Here we look for a crystal with a change in volume per atom of 0.38 %, within 0.07 %, among 12 scandium-doped crystals that contain carbon. One candidate at a time is calculated with PET-OMat-S using UPET. Here is the distance to the site's neighbours of every candidate, taken from earlier calculations:

| candidate | crystal structure | defect | mean distance to neighbours (Å) |
|---|---|---|---|
| HfNbAlC | P-3m1 | Sc-doped, cell of 32 atoms | 2.28 |
| TiC | rock salt | Sc-doped, cell of 32 atoms | 2.23 |
| NbC | rock salt | Sc-doped, cell of 32 atoms | 2.28 |
| Zr3CN | R-3 | Sc-doped, cell of 30 atoms | 2.32 |
| ZrHfC2 | P4/mmm | Sc-doped, cell of 32 atoms | 2.35 |
| TiTaNb2C4 | P2/m | Sc-doped, cell of 32 atoms | 2.26 |
| Hf2TaWC3 | R3m | Sc-doped, cell of 28 atoms | 2.29 |
| HfTaNbC3 | P-3m1 | Sc-doped, cell of 36 atoms | 2.31 |
| Ti2Si3C5 | P3m1 | Sc-doped, cell of 30 atoms | 2.17 |
| TiSi3C4 | P-4m2 | Sc-doped, cell of 32 atoms | 2.16 |
| Zr2Al4C5 | R-3m | Sc-doped, cell of 33 atoms | 2.39 |
| VSiC2 | R3m | Sc-doped, cell of 28 atoms | 2.18 |

Among scandium-doped crystals that contain carbon, those with a larger distance to the site's neighbours have mostly shown a smaller change in volume per atom in earlier results. That rule guides the choice here.

1. To start, we calculate Sc-doped HfTaNbC3 and obtain -0.05 %.
2. That falls short, so the next candidate is Sc-doped HfNbAlC, with a smaller distance to the site's neighbours of 2.28 Å. Its result is 0.23 %.
3. From the last two results, a linear estimate points to a distance to the site's neighbours of roughly 2.26 Å. We try Sc-doped TiTaNb2C4, whose distance to the site's neighbours of 2.26 Å is nearest, and obtain 0.41 %.

This crystal matches the target, which ends the search after three runs.